The task is to find the biaxial strain in the (110) plane at which AlBN2 (P-4m2) has a strain normal to the plane of -1.50 %, within 0.20 %. The runs use PBEsol in VASP. Runs can be made only at -2, -1, +1 and +2 %. Settings in between cannot be run.

A first calculation at +1 % yields -0.96 %. Because a crystal that is stretched in a plane usually gets thinner across it and the current value is too high, the next setting to try is +2 %. This yields -1.94 %. Neighbouring settings +1 % and +2 % bracket the target -1.50 %. Both results miss the tolerance. So no available setting works. The nearest result belongs to +2 %: -1.94 %. Interpolating linearly gives about +1.6 %.